At which share of Rb replaced by K does the transverse speed of sound of Rb2NiO2 (I4/mmm) come to 1.981 km/s, within 0.030 km/s? Runs with PBE in the unnamed plane-wave code were made to find out. No runs were possible between or beyond the listed settings, which were 0, 25, 50, 75 and 100 %.

The search began at 100 %, which gave 2.318 km/s. With the first run already at the end of the available settings and its result too high, only one side was left to search. The run at 50 % followed and gave 1.988 km/s. This was within the tolerance, and the search ended after two runs.